The question here is at which pressure the maximum atomic spin moment of La2CoSnO6 (Fm-3m) reaches 2.484 μB, within 0.003 μB. It is answered with r2SCAN calculations in the unnamed code. All structures were first relaxed with PBE, and the properties were then calculated on those geometries. For this question the available runs cover 0, 2.5, 5 and 10 GPa only.

A first calculation at 0 GPa returns 2.540 μB.

Too high at the extreme setting, so the next run moves inward. At 2.5 GPa the result is 2.483 μB. This result lies within the tolerance, and the search ends.